Our aim was to locate the biaxial strain in the (111) plane at which Pt (fcc) has a volume per atom of 14.88 Å³, allowing a deviation of 0.02 Å³, and we did this through a series of MEAM calculations in LAMMPS. Only the settings -1.2, 0, +1.2 and +2.4 % were available for runs, and no values between them have been computed.

At 0 %, the first calculation returned 15.03 Å³. The value obtained so far was too high, and since stretching a crystal usually gives it more volume, the search moved to -1.2 %, which gave 14.89 Å³. That is close enough to the target of 14.88 Å³, and no further runs were needed.